The question here is which of 10 crystals of space group R-3m has a Fermi velocity of 3.92 ×10⁵ m/s, within 0.10 ×10⁵ m/s, where the Fermi velocity is calculated with PBE in GPAW 26.7.0 one candidate at a time.

We start from the volume per atom of each candidate, which earlier calculations provide, as shown in the following table.

```
candidate  volume per atom (Å³)
CrCuSe2                    17.9
CoCu                       11.5
CaZrBi2                    30.2
In2TeS                     26.7
HgPSe2                     22.3
ZnCdTe2                    26.1
TiNbC2                     10.7
CoRh                       12.9
TaNb                       18.7
AlAgTe2                    25.0
```

Since earlier results for crystals of space group R-3m show that those with a larger volume per atom mostly have a higher Fermi velocity, we let the volume per atom guide which candidate comes next. The first candidate is ZnCdTe2, and its Fermi velocity comes out as 5.36 ×10⁵ m/s. Because the result is too high, we choose CrCuSe2 next, whose volume per atom of 17.9 Å³ is smaller. Its value is 4.05 ×10⁵ m/s. That is too high, so a crystal with a smaller volume per atom is next: CoRh, whose volume per atom is 12.9 Å³. It gives 3.47 ×10⁵ m/s. The search is closed without a match. In the course of three runs, the computed results and the search rule together indicated that the crystal we want should have a volume per atom between 12.9 Å³ and 17.9 Å³, yet none of the candidates still left to try has a volume per atom in that span. The closest we came was with CrCuSe2, at 4.05 ×10⁵ m/s.